The biaxial strain in the (100) plane giving a density of 4.953 g/cm³ ± 0.010 g/cm³ for YSc2N3 (P4/mmm) is sought. Runs are made with PBEsol in SIESTA 5.4.2. Calculations can be carried out at -1.5, -0.75, 0, +0.75 and +1.5 % and at no other settings.

At +0.75 %, 4.891 g/cm³ is obtained.
Because stretching a crystal usually lowers its density, and the value obtained so far is too low, the search was moved to 0 %. This run gave 4.947 g/cm³.
This is within the tolerance, and the search ends.